Among 13 crystals of space group Cm that contain arsenic, a crystal with a mean nearest-neighbour distance of 2.5989 Å, within 0.0100 Å, is sought. Candidates are calculated one after another with PBE, using GPAW 26.7.0. The table below gives the known mean atomic mass of every candidate.

<table>
<tr><th>candidate</th><th>mean atomic mass (u)</th></tr>
<tr><td>AlGa2InSb3As</td><td>90.18</td></tr>
<tr><td>Ga2BSbAs2</td><td>70.31</td></tr>
<tr><td>Ga3AsP2</td><td>57.67</td></tr>
<tr><td>Al3Ga3Bi2Sb3As</td><td>95.69</td></tr>
<tr><td>Al2In3As4P</td><td>72.91</td></tr>
<tr><td>AlGaIn4Sb3As3</td><td>95.50</td></tr>
<tr><td>In3AsP2</td><td>80.22</td></tr>
<tr><td>Al6SbAs4P</td><td>51.19</td></tr>
<tr><td>AlB3Bi2As2</td><td>78.40</td></tr>
<tr><td>Al3AsP2</td><td>36.30</td></tr>
<tr><td>AlGa4SbAs4</td><td>72.73</td></tr>
<tr><td>Ta3NbAs6P2</td><td>95.60</td></tr>
<tr><td>Ga4Sb3As</td><td>89.89</td></tr>
</table>

For crystals of space group Cm that contain arsenic, the mean nearest-neighbour distance is mostly larger where the mean atomic mass is higher, according to earlier results. This relation informs the selection.

The first candidate is Al3AsP2, with a calculated mean nearest-neighbour distance of 2.3998 Å. Since the value falls short of the target, the next candidate should have a higher mean atomic mass. The calculation for Ga2BSbAs2, whose mean atomic mass is 70.31 u, gives 2.2830 Å. The result for Ga2BSbAs2 moved away from the target, contrary to the rule of thumb, which shows that the mean atomic mass is not the only factor. The search continues. As the value is too low, a candidate with a higher mean atomic mass is selected, namely Al3Ga3Bi2Sb3As, with 95.69 u. Its result is 2.6243 Å. A linear estimate through the last two points indicates a mean atomic mass of about 93.80 u for the target. The remaining candidate nearest to this is AlGaIn4Sb3As3, at 95.50 u, which gives 2.6449 Å. With AlGaIn4Sb3As3, the search moved away from the target rather than toward it, in contradiction to the rule of thumb. Evidently more than the mean atomic mass is involved. The search is carried on from here. Since the value exceeds the target, the next candidate should have a lower mean atomic mass. The calculation for Ga4Sb3As, whose mean atomic mass is 89.89 u, gives 2.5992 Å. This satisfies the tolerance, so the crystal is the one sought. The search required five runs in total.